We want the share of Te replaced by S at which PdTe2 (Pa-3) has a lattice parameter a of 5.94 Å, within 0.04 Å. To find it, runs are made with MACE-MPA-0 in MACE 0.3.16. The choice of settings is limited to 0, 37.5, 62.5, 75 and 100 %, and no further values can be calculated.

We begin at 0 %, which gives 6.70 Å. With the first setting already at the limit of the range and its result too high, every remaining candidate lies on one side. Next in line is 37.5 %, with a result of 6.44 Å. The direction was right, but the step fell short, so we continue to 62.5 %. The result is 6.26 Å. The last step helped but did not reach the target. The next run, further along at 75 %, gives 6.11 Å. A straight line through the last two runs reaches the target at about 89 %. The nearest available setting is 100 %, which gives 5.93 Å. The result falls within the tolerance, so no further runs are needed. In all, five runs were made.